## Searching among crystals of three elements for a chosen mean nearest-neighbour distance

Which of 14 crystals of three elements reaches a mean nearest-neighbour distance of 2.323 Å, within 0.030 Å? We compute candidates one by one using r2SCAN+D3(BJ)-ATM in the unnamed code.

Known beforehand for all candidates, the mean atomic mass is:

```json
[
  {"candidate": "MgZnO2", "structure": "P-3m1", "mean atomic mass (u)": 30.4},
  {"candidate": "Si3GeO8", "structure": "Cmmm", "mean atomic mass (u)": 23.7},
  {"candidate": "MgZn4S5", "structure": "Imm2", "mean atomic mass (u)": 44.6},
  {"candidate": "NbWS4", "structure": "P-6m2", "mean atomic mass (u)": 67.5},
  {"candidate": "W2MoGe6", "structure": "C222", "mean atomic mass (u)": 99.9},
  {"candidate": "TeH3C4", "structure": "P2_1/c", "mean atomic mass (u)": 22.3},
  {"candidate": "GaAuSe2", "structure": "I-42d", "mean atomic mass (u)": 106.2},
  {"candidate": "TiIrO4", "structure": "Cmmm", "mean atomic mass (u)": 50.7},
  {"candidate": "Al6As5P", "structure": "P31m", "mean atomic mass (u)": 47.3},
  {"candidate": "SiSeS", "structure": "P3m1", "mean atomic mass (u)": 46.4},
  {"candidate": "ZnGeN2", "structure": "P-6m2", "mean atomic mass (u)": 41.5},
  {"candidate": "CaSO4", "structure": "Cmcm", "mean atomic mass (u)": 22.7},
  {"candidate": "Sc4AlN5", "structure": "C2/m", "mean atomic mass (u)": 27.7},
  {"candidate": "Ga3SbAs2", "structure": "I-4m2", "mean atomic mass (u)": 80.1}
]
```

Earlier results for crystals of three elements show that those with a higher mean atomic mass mostly have a larger mean nearest-neighbour distance. This guides the choice of candidates.

We start with ZnGeN2 and get 1.862 Å. Below target, so a higher mean atomic mass is next: NbWS4 (67.5 u) gives 2.439 Å. Above target, so a lower mean atomic mass is next: Al6As5P (47.3 u) gives 2.415 Å. We need a lower value and turn to MgZn4S5, with a lower mean atomic mass of 44.6 u. It returns 2.336 Å. That matches 2.323 Å, and the search ends with this crystal after four runs.